### Adjusting strain along [001] under uniaxial stress to reach a chosen transverse strain in SnSb (rock salt)

Target: a transverse strain of 0.114 % for SnSb (rock salt), within 0.010 %. To get there, the strain along [001] under uniaxial stress is changed and each run is calculated in VASP with SCAN. The available settings are -1, -0.5, +0.5 and +1 %, and no others can be run.

At +0.5 % the result is -0.053 %.

So far the value is too low. Known from physics: a crystal that is stretched in one direction usually shrinks across it. Next run uses -1 % and gives 0.108 %.

This meets the target of 0.114 %. Search ends.